Dependence of the mean nearest-neighbour distance of ZnBeS2 (P-4m2) on strain along [100] under uniaxial stress

At what strain along [100] under uniaxial stress does the mean nearest-neighbour distance of ZnBeS2 (P-4m2) reach 2.1507 Å within 0.0009 Å? Runs with LDA in GPAW settle this. Calculations are available only at -3.6, -2.4, -1.2 and 0 %, so the answer must be chosen from these settings.

Starting at -1.2 % gives 2.1441 Å.

The value so far is too low. Since stretching a crystal usually moves its atoms apart, the next run uses 0 %, which gives 2.1502 Å. The search thus ends at 0 %, with 2.1502 Å after two runs.